### Finding the share of Ba replaced by Sr that gives BaZrO3 (cubic perovskite) a set lattice parameter a

Question: at which share of Ba replaced by Sr does the lattice parameter a of BaZrO3 (cubic perovskite) reach 4.199 Å, within 0.003 Å? Answered with PBE calculations in the unnamed code. Calculations can be done at 0, 25, 50, 75 and 100 % only.

Initial setting 0 % gives 4.227 Å. First run at an extreme setting: the value is too high. All remaining settings lie on one side of it. Next is 50 %, with a result of 4.200 Å. This meets the target within the tolerance, and no further runs are needed.